On the strain along [1-100] under uniaxial stress required for a given transverse strain of In8As7P (R3)

The aim is to find the strain along [1-100] under uniaxial stress at which the transverse strain of In8As7P (R3) equals -0.43 %, within a tolerance of 0.05 %. The calculations use PET-OMat-S+D3(BJ) in UPET 0.3.1. The set of settings at which calculations were possible is limited to -1.5, -0.75, +0.75 and +1.5 %.

The starting point is -1.5 %, for which the calculation returns 0.46 %. Given that the present result is too high, and given that a crystal that is stretched in one direction usually shrinks across it, the appropriate next setting is +0.75 %. It gives -0.23 %. The last two results, joined by a straight line, indicate a setting of about +1.40 %. The next run uses the closest available value, +1.5 %, and gives -0.45 %. This lies within the tolerance around the target of -0.43 %, and the search ends after three runs.